We look for the pressure that gives Cu2PBr (P-6m2) a volume per atom of 18.41 Å³, within 0.10 Å³, using PBE+D3(BJ) calculations in VASP 6.6.1. For this exercise, the available settings are limited to 0, 2, 4 and 6 GPa.

At 0 GPa, the first run gives 19.95 Å³.

So far the result is too high, and it is known that pressure lowers the volume per atom. The search therefore continues with 2 GPa and obtains 19.10 Å³.

Drawing a straight line through the last two results gives an estimate of about 3.6 GPa. We run at 4 GPa, the nearest available setting, and get 18.48 Å³.

With this, the result is within the tolerance and we stop after three runs.

For reference, here are the runs just described, listed in the order in which they were done.

| pressure (GPa) | volume per atom (Å³) |
|---|---|
| 0 | 19.95 |
| 2 | 19.10 |
| 4 | 18.48 |